**Picking one of the crystals that contain selenium by its maximum zone-centre phonon frequency without LO shift**

The task is to find, among 9 crystals that contain selenium, a crystal with a maximum zone-centre phonon frequency without LO shift of 445 cm⁻¹ give or take 10 cm⁻¹. We work through the candidates one by one, using N12 in VASP 6.6.1. The following table gives the known mean atomic mass for every candidate.

| candidate | mean atomic mass (u) |
|---|---|
| Sb2SeO2 (I4/mmm) | 70.90 |
| LiAlCd2Se4 (I-42m) | 71.83 |
| PbSe (rock salt) | 143.09 |
| MgCu2GeSe4 (I-42m) | 67.49 |
| CdSe (zinc blende) | 95.69 |
| AlCd2AuSe4 (I-42m) | 95.58 |
| As2SeO2 (I4/mmm) | 52.16 |
| InCuSe2 (P3m1) | 84.08 |
| AlCd2AgSe4 (I-42m) | 84.44 |

For crystals that contain selenium, earlier results point to an opposite trend: a higher mean atomic mass mostly means a lower maximum zone-centre phonon frequency without LO shift. That trend guides our choice. We begin with AlCd2AgSe4, which gives 343 cm⁻¹. The result is below the target. We therefore move to a lower mean atomic mass and try Sb2SeO2 (70.90 u), which gives 407 cm⁻¹. A linear estimate from the last two results suggests a mean atomic mass of roughly 62.86 u. MgCu2GeSe4, with 67.49 u, is the nearest candidate left, and its result is 285 cm⁻¹. With MgCu2GeSe4 we ended up further from the target, contrary to the rule of thumb. Clearly mean atomic mass does not decide everything, and we continue. We are too low, which points to a crystal with a lower mean atomic mass. With 52.16 u, As2SeO2 fits, and it gives 441 cm⁻¹. With that, this crystal meets the target of 445 cm⁻¹, and no further candidates need checking.